Here's the question. We have 12 films with (100) faces. Which one has an ionisation energy of 9.04 eV, within 0.20 eV? We calculate the ionisation energy with HSE06@PBE in GPAW, one candidate at a time. One thing to know: the crystal structures came from an earlier relaxation with PBE. Each candidate has a known band gap from earlier calculations. They are listed below.

```
candidate	crystal structure	film	band gap (eV)
Al4GaAs5(100)	Imm2	6.1 Å	0.924
HfO2(100)	P4_2/mnm	4.9 Å	5.865
GaAlN2(100)	Pmn2_1	6.3 Å	3.468
KClO3(100)	Pnma	20.7 Å	6.909
MgSiN2(100)	Pna2_1	13.3 Å	3.486
HfGeO4(100)	I-4m2	5.8 Å	4.044
AlIn4P5(100)	I-4	18.5 Å	1.631
CdSO4(100)	Pmn2_1	9.9 Å	4.562
MgTa2O6(100)	P4_2/mnm	9.5 Å	5.082
GaInTeSe(100)	C2	8.4 Å	1.342
Al4Ga2As3P3(100)	–	8 Å, P at the surface	1.931
Ga5SbP4(100)	Imm2	6.0 Å	0.995
```

Earlier results on films with (100) faces tell us something. Band gaps and ionisation energies mostly rise together there. A larger band gap points to a higher ionisation energy. That guides the search. Start with HfGeO4(100). It comes out at 7.74 eV. The value is too low, so we move to a larger band gap. We take HfO2(100) (5.865 eV) and get 8.93 eV. So this is the crystal we were looking for.